This record covers a search among 12 films with (11-20) faces for a surface energy of 0.70 J/m² within 0.07 J/m². The surface energy of each candidate was calculated individually, using PET-MAD-S 1.6 in UPET 0.3.1. Earlier calculations had given the following values of mean nearest-neighbour distance for the candidates.

| candidate | crystal structure | film | mean nearest-neighbour distance (Å) |
|---|---|---|---|
| GePbC(11-20) | P-3m1 | 5.8 Å | 1.9983 |
| AlGa2As3(11-20) | P3m1 | 6.1 Å | 2.4380 |
| Zn2TeSe(11-20) | P3m1 | 6.2 Å | 2.4509 |
| CsNbF6(11-20) | R-3 | 8.0 Å | 2.0457 |
| Si3GeSnC3(11-20) | P3m1 | 5.0 Å | 1.9292 |
| Sr2N(11-20) | R-3m | 5.7 Å | 2.3691 |
| MoSiC2(11-20) | P3m1 | 9.4 Å | 1.8886 |
| AlIn2AsP2(11-20) | P3m1 | 4.2 Å | 2.4168 |
| HfSn(11-20) | R-3m | 6.4 Å | 2.9640 |
| ZnAlInO4(11-20) | R3m | 8.2 Å | 1.9028 |
| InBAs2(11-20) | R3m | 7.6 Å | 2.1902 |
| GaAlN2(11-20) | R3m | 4.7 Å | 1.8288 |

The candidates were ordered using a trend found in earlier results for films with (11-20) faces: those with a larger mean nearest-neighbour distance mostly had a lower surface energy.

1. The first candidate was MoSiC2(11-20), with a surface energy of 1.95 J/m².
2. To bring the value down, a larger mean nearest-neighbour distance was needed. Zn2TeSe(11-20), at 2.4509 Å, was calculated and returned 0.34 J/m².
3. A straight-line estimate through the two latest results pointed to a mean nearest-neighbour distance near 2.3252 Å. Among the candidates left, Sr2N(11-20) (2.3691 Å) was closest. Its result was 0.68 J/m².

This crystal fulfilled the target, 0.70 J/m², and the search ended after three runs.